Calculations with PBE in the unnamed code are used to find, among 14 crystals of space group Pmc2_1, one whose volume per atom is 12.27 Å³ within 0.20 Å³. Candidates are taken one at a time.

For every candidate, the mean atomic mass is known in advance:

| candidate | mean atomic mass (u) |
|---|---|
| TaPt2Si | 149.8 |
| TiPdSi2 | 52.6 |
| TiPt2Si | 116.5 |
| HfNbSi2 | 81.9 |
| ScAlN2 | 25.0 |
| MgZnO2 | 30.4 |
| NaInSnO4 | 45.8 |
| Ga2SbAs | 84.0 |
| Si2GeC | 35.2 |
| LuNbSi2 | 81.0 |
| Ni3IrSi4 | 60.1 |
| Pt2SiGe | 122.7 |
| Ni3PdSi4 | 49.4 |
| NiPdSi2 | 55.3 |

The choice is guided by earlier results for crystals of space group Pmc2_1: within that group, those with a higher mean atomic mass mostly show a larger volume per atom. The search starts with Ni3PdSi4, which gives 12.96 Å³. This is too high, so the next candidate has a lower mean atomic mass: NaInSnO4, with 45.8 u. It gives 13.09 Å³. The result for NaInSnO4 moved away from the target, against the rule of thumb, so mean atomic mass is not all that counts. The search continues. Since the result exceeds the target, Si2GeC is chosen next for its lower mean atomic mass of 35.2 u. Its value is 15.27 Å³. With Si2GeC the result moves the wrong way, so the mean atomic mass is only a rough guide. The search continues from here. Since the result exceeds the target, ScAlN2 is chosen next for its lower mean atomic mass of 25.0 u. Its value is 12.36 Å³. This is the crystal sought, as its value is close enough to 12.27 Å³.